Target: a density of 7.344 g/cm³, within 0.200 g/cm³. Candidates: 10 crystals that contain rhodium. Each is calculated in turn with PBE in SIESTA. Candidates and their known mean atomic mass:

| candidate | mean atomic mass (u) |
|---|---|
| RhAgO2 (R-3m) | 61 |
| Al6Cu5Rh (Pmmm) | 49 |
| TiRh (CsCl type) | 75 |
| TiTaAlRh (P4mm) | 90 |
| Al2RhMo (P4/mmm) | 63 |
| CaRh2P2 (I4/mmm) | 62 |
| PtRhRu2 (P3m1) | 125 |
| CoRh (WC type) | 81 |
| CoPd2Rh (C2/m) | 94 |
| Al5RhMo2 (P4/mmm) | 54 |

In earlier data on crystals that contain rhodium, candidates whose mean atomic mass is higher mostly also have a density that is higher. The next pick relies on this.

1. Run 1 is TiRh. Its density comes out as 8.299 g/cm³.
2. The result is above the target. Al2RhMo has a lower mean atomic mass (63 u) and is tried next. It gives 7.236 g/cm³.

This is the crystal searched for. The search ends.